The question is at which pressure the Young's modulus of CoSi (P2_13) reaches 348.92 GPa, within 1.00 GPa. Calculations with PBEsol in VASP answer it. Calculations are available only at 0, 1.5, 3 and 4.5 GPa, so the answer must be chosen from these settings.

Starting at 0 GPa gives 327.07 GPa. The opening run, at the outermost setting, returned a value that is too low. The remaining candidates all lie on one side of it, so 3 GPa follows, with a result of 341.22 GPa. A straight line through the last two runs reaches the target near 4.6 GPa. The nearest available setting, 4.5 GPa, gives 348.26 GPa. With this result inside the tolerance, the search stops.